Among 13 crystals of two elements, I looked for one with an effective electron mass of 0.212 mₑ to within 0.030 mₑ. The calculations were done with HSE06 in VASP, one candidate at a time.

Here is the band gap of each candidate, as known from earlier calculations:

```
candidate  structure  band gap (eV)
HfO2        P4_2/nmc           6.29
SrO        CsCl type           4.28
ZrO2        P4_2/nmc           5.75
CaF2        fluorite           9.31
Sn3N4         P6_3/m           1.49
BaO2          I4/mmm           3.80
In2S3           R-3c           1.48
BeSe       NiAs type           1.08
ZnS              R3m           3.34
ZnS           P6_3mc           3.32
Ag3P       ReO3 type           2.00
GeO2          P3_121           5.53
BeO         P4_2/mnm           9.20
```

For crystals of two elements, earlier results suggest that the band gap and the effective electron mass mostly rise together: a larger band gap tends to mean a larger effective electron mass. I chose the candidates with this in mind.

1. The first calculation, for BeO, gave 0.573 mₑ.
2. Too high, so the search moved to a smaller band gap. The next candidate, GeO2 with 5.53 eV, gave 0.418 mₑ.
3. The result lies above the target. The next candidate was ZnS (P6_3mc), with a smaller band gap of 3.32 eV, and it gave 0.198 mₑ.

That matches the target of 0.212 mₑ within the tolerance, so this is the crystal I was looking for. It took three runs to find it.